Looking for a target surface energy among films with (10-10) faces

Using SevenNet-l3i5+D3(BJ) in SevenNet, we calculate the surface energy of 13 films with (10-10) faces one by one until one comes within 0.100 J/m² of 1.070 J/m². For each candidate, the mean nearest-neighbour distance is already known from earlier calculations:

| candidate | crystal structure | film | mean nearest-neighbour distance (Å) |
|---|---|---|---|
| Na2MgPb(10-10) | P6_3/mmc | 17.8 Å | 3.074 |
| GaInS3(10-10) | R32 | 7.3 Å | 2.360 |
| GaP(10-10) | wurtzite | 9.9 Å | 2.324 |
| InSb(10-10) | wurtzite | 11.8 Å | 2.826 |
| AlN(10-10) | wurtzite | 5.4 Å | 1.804 |
| Si5PbC6(10-10) | P31m | 4.8 Å | 1.835 |
| InN(10-10) | wurtzite | 9.3 Å | 2.113 |
| ZnTe(10-10) | P6_3mc | 5.0 Å | 2.556 |
| CdS(10-10) | wurtzite | 10.7 Å | 2.493 |
| Al5GaN6(10-10) | P31m | 4.7 Å | 1.838 |
| AlP(10-10) | wurtzite | 16.7 Å | 2.339 |
| ZnO(10-10) | wurtzite | 8.5 Å | 1.924 |
| CsCdBr3(10-10) | P6_3/mmc | 6.6 Å | 2.968 |

Earlier results for films with (10-10) faces show that those with a larger mean nearest-neighbour distance mostly have a lower surface energy. We use that to pick the next candidate. Starting with Si5PbC6(10-10), we get 2.948 J/m². That is too high. The next candidate, ZnTe(10-10), has a larger mean nearest-neighbour distance (2.556 Å) and gives 0.603 J/m². A linear estimate from the last two results points to a mean nearest-neighbour distance of roughly 2.412 Å. The closest remaining candidate is GaInS3(10-10), at 2.360 Å, which gives 0.174 J/m². For GaInS3(10-10), the value went the wrong way despite the rule of thumb. Clearly the mean nearest-neighbour distance does not tell the whole story, but we keep going. To bring the value up, we choose a crystal with a smaller mean nearest-neighbour distance, namely ZnO(10-10) (1.924 Å). The result is 1.143 J/m². This is close enough to the target of 1.070 J/m², so the search ends with this crystal after four runs.